## Screening crystals that contain silver for a set value of maximum zone-centre phonon frequency without LO shift

Which of 14 crystals that contain silver has a maximum zone-centre phonon frequency without LO shift of 139.67 cm⁻¹, within 20.00 cm⁻¹? The maximum zone-centre phonon frequency without LO shift is calculated with SevenNet-l3i5 in SevenNet, one candidate at a time. Known values of mean atomic mass for the candidates are listed below.

| candidate | structure | mean atomic mass (u) |
|---|---|---|
| InCuAgPt | Pmmm | 120 |
| La2YAg3O6 | C2/m | 66 |
| GaCu2Ag4Si | R-3m | 82 |
| Ba2YAg3O6 | P4/mmm | 65 |
| MgAg4Ge | P-6m2 | 88 |
| BeAg4O6 | R-3m | 49 |
| Cu4AgAu3Sn4 | Amm2 | 119 |
| Cu5Ag7Sn3Sb | Pmm2 | 97 |
| CuAgHgI4 | P222 | 126 |
| AlGa3Ag4Se8 | C2 | 81 |
| VAlAg4O6 | F222 | 50 |
| Ag2PdGeO4 | I-4m2 | 57 |
| GdAgPb | P6_3/mmc | 157 |
| In3Ag5O4 | Pm | 79 |

Earlier results for crystals that contain silver show that those with a higher mean atomic mass mostly have a lower maximum zone-centre phonon frequency without LO shift. This guides the choice.

The search starts with MgAg4Ge, which gives 241.09 cm⁻¹.

Since the value is too high, the search moves to a higher mean atomic mass. Cu5Ag7Sn3Sb, with 97 u, gives 163.27 cm⁻¹.

A value above the target calls for a higher mean atomic mass. The choice is Cu4AgAu3Sn4, whose mean atomic mass is 119 u, and its result is 178.52 cm⁻¹.

The rule of thumb fails for Cu4AgAu3Sn4, whose result moved away from the target. The mean atomic mass is therefore only a partial guide, and the search continues. Since the value is too high, the search moves to a higher mean atomic mass. CuAgHgI4, with 126 u, gives 133.63 cm⁻¹.

The target was 139.67 cm⁻¹. This crystal meets it within the tolerance, so the search stops here.